Selection among crystals of space group P2_1/m that contain nitrogen by shear modulus

This memo records a search among 10 crystals of space group P2_1/m that contain nitrogen for a shear modulus of 110.6 GPa within 3.0 GPa, calculating one candidate at a time with PET-OMat-S in UPET 0.3.1.

Candidate mean nearest-neighbour distances from earlier calculations are tabulated below.

| candidate | mean nearest-neighbour distance (Å) |
|---|---|
| Hf2VN3 | 2.1822 |
| Ge3P2N2 | 2.0087 |
| SiGeSnN4 | 1.8161 |
| Ta4CN | 2.1852 |
| ZrHfRuN3 | 2.1681 |
| Si3P2N2 | 1.8925 |
| Si2PbN4 | 1.7927 |
| ZrHfTaN3 | 2.2252 |
| Nb2CrMoN2 | 2.1170 |
| Zr3CN2 | 2.2973 |

The choice of candidate follows a trend seen in earlier results for crystals of space group P2_1/m that contain nitrogen. There, a larger mean nearest-neighbour distance mostly comes with a higher shear modulus.

First run: Si2PbN4, giving 59.4 GPa.

The last value is too low. Moving to a larger mean nearest-neighbour distance, the next candidate is Ge3P2N2, with 2.0087 Å. It gives 44.1 GPa.

Against the rule of thumb, Ge3P2N2 moved the result away from the target. The mean nearest-neighbour distance does not determine the outcome alone. The search goes on. To raise the value, a crystal with a larger mean nearest-neighbour distance is taken: Zr3CN2, at 2.2973 Å. Its result is 145.2 GPa.

A straight line through the last two results places the target at a mean nearest-neighbour distance of about 2.1985 Å. Of the remaining candidates, Ta4CN is nearest, at 2.1852 Å, and gives 105.3 GPa.

To raise the value, a crystal with a larger mean nearest-neighbour distance is taken: ZrHfTaN3, at 2.2252 Å. Its result is 111.5 GPa.

This crystal meets the target of 110.6 GPa within tolerance. The search ends after five runs.